The maximum atomic spin moment of Fe3NiB4 (Pmn2_1) as a function of biaxial strain in the (100) plane

For Fe3NiB4 (Pmn2_1), we need the biaxial strain in the (100) plane at which its maximum atomic spin moment comes to 1.217 μB within 0.006 μB. We find it with PBEsol runs in VASP. Only the settings 0, +0.75, +1.5 and +2.25 % are available for runs.

We start at 0 % and obtain 1.142 μB. Starting from an extreme setting left just one direction open once the first value proved too low. Next in line is +0.75 %, which yields 1.173 μB. The linear estimate from the last two runs is about +1.81 %. At +1.5 %, the nearest setting available, the result is 1.201 μB. Next, a linear estimate: about +1.93 %. The nearest available setting is +2.25 %, and it gives 1.230 μB. No setting reaches the target. +1.5 % and +2.25 % are neighbours, and 1.217 μB lies between their results, yet neither falls within the tolerance. The closest is +2.25 %, with 1.230 μB, and a straight line between the two results meets the target at about +1.91 %.